**Candidate search by Young's modulus across crystals of space group P4/mmm that contain fluorine**

To find which of 15 crystals of space group P4/mmm that contain fluorine reaches a Young's modulus of 47.37 GPa (within 5.00 GPa), candidates were run one by one with SevenNet-l3i5 in SevenNet. Earlier calculations give the mean nearest-neighbour distance for every candidate, as listed below.

| candidate | mean nearest-neighbour distance (Å) |
|---|---|
| NbSe2F | 2.30 |
| NaCuF2 | 2.28 |
| KCuF2 | 2.50 |
| LiNb4O5F | 2.17 |
| NbSF2 | 2.15 |
| RbNb4O5F | 2.21 |
| NaNb4O5F | 2.18 |
| Al2GaF9 | 1.83 |
| Ag2ClF | 2.58 |
| RbKMg2F6 | 2.21 |
| CdPbF4 | 2.45 |
| Mg2SnPF3 | 2.42 |
| NbSeF2 | 2.18 |
| Cs2HgPbF6 | 2.54 |
| Nb4TlO5F | 2.21 |

Within crystals of space group P4/mmm that contain fluorine, the mean nearest-neighbour distance and the Young's modulus have tended to move in opposite directions: those with a larger mean nearest-neighbour distance mostly have a lower Young's modulus. This informs the choice.

Ag2ClF was calculated first and gives 11.99 GPa. Too low. Moving to a smaller mean nearest-neighbour distance, the next candidate is CdPbF4 (2.45 Å), which gives 57.32 GPa. A straight line through the last two results puts the target at a mean nearest-neighbour distance of about 2.48 Å. Of the remaining candidates, KCuF2 comes nearest (2.50 Å), and it gives 42.97 GPa. Result within tolerance: KCuF2, with 42.97 GPa. Runs made: three runs.